## Adjusting isotropic strain to reach a set band gap for SiC (wurtzite)

For SiC (wurtzite), the isotropic strain that gives a band gap of 2.24 eV, within 0.01 eV, is sought here with LDA in the unnamed plane-wave code. The accessible settings are limited to 0, +0.6, +1.2, +1.8, +2.4 and +3 %, and no intermediate values can be run.

At 0 %, the first run gives 2.13 eV. Because the opening run used the extreme setting and fell short of the target, the remaining options all lie on one side of it. Next in line is +0.6 %, with a result of 2.16 eV.

Drawing a straight line through the last two results points to about +2.20 %. At +2.4 %, the nearest setting available, the result is 2.26 eV. A straight line through the last two runs reaches the target at about +2.04 %. The nearest available setting is +1.8 %, which gives 2.23 eV. That result lies within the tolerance, so the search stops here after four runs.